Determination of the pressure at which Ba2TiNbO6 (P4/mmm) attains a target lattice parameter a

The aim was to find the pressure for which the lattice parameter a of Ba2TiNbO6 (P4/mmm) equals 3.992 Å to within 0.003 Å. To this end, PBEsol calculations were run with the unnamed plane-wave code. No runs can be carried out except at 0, 2.5, 5, 7.5 and 10 GPa.

The search was started at 0 GPa. The result was 4.027 Å.

A value that is too high has been obtained up to this point. Since pressure usually shortens the lattice parameters, the setting 5 GPa is selected next, and the result is 3.993 Å. The target of 3.992 Å is thus met within the tolerance, and the search is ended after two runs.